At which biaxial strain in the (100) plane does the maximum atomic spin moment of MnAlFe2 (Heusler) reach 2.11 μB, within 0.01 μB? Calculations with PBEsol in the unnamed plane-wave code can answer this. Runs were possible at a fixed set of settings only. These were -0.75, 0, +0.75 and +1.5 %.

The search begins at -0.75 %, with a result of 2.04 μB. With 0 %, the value is 2.07 μB. This setting comes next because the first run, at one end of the range, gave a value that was too low. Only one side was left to try.

A linear estimate puts the target at roughly +1.00 %. We try +0.75 %, the nearest setting, and get 2.10 μB. This is close enough to the target of 2.11 μB. The search stops after three runs.